At which pressure does the mean nearest-neighbour distance of LaAl2 (cubic Laves) come to 2.94 Å, within 0.01 Å? We answer this with PBEsol calculations in GPAW. The search is limited to the settings 0, 1.5, 3, 4.5 and 6 GPa.

At 0 GPa, the first run yields 3.02 Å. The value so far is too high. We know that pressure usually brings the atoms closer together. The next setting is therefore 3 GPa. It gives 2.98 Å.

The linear estimate from the last two runs is about 6.0 GPa. We run the nearest setting, 6 GPa. The result is 2.94 Å. The target of 2.94 Å is met within the tolerance. The search stops here.